**Searching crystals of space group C222_1 for a wanted band gap**

The question was which of 8 crystals of space group C222_1 had a band gap of 3.578 eV, within 0.060 eV. We calculated the band gap one candidate at a time, with PBE in Quantum ESPRESSO. The crystal structures had been relaxed with PBEsol before these calculations. The table below lists the known mean atomic mass of each candidate.

```
candidate,mean atomic mass (u)
SiO2,20.0
NaLiAl2S4,26.5
Sc3TaO7,38.9
Y3TaO7,50.9
SiGeO4,27.5
NaLiAl2Se4,50.0
TaAl3O7,34.0
NaLiAl2O4,18.5
```

For crystals of space group C222_1, earlier data linked mean atomic mass and band gap. A higher mean atomic mass mostly came with a smaller band gap. That guided which candidate we tried.

We started with NaLiAl2O4. It gave 4.203 eV. Above the target. A crystal with a higher mean atomic mass was needed. We took NaLiAl2S4 (26.5 u), which gave 3.549 eV. That was within the tolerance, so this crystal was the one sought. No more crystals were tried.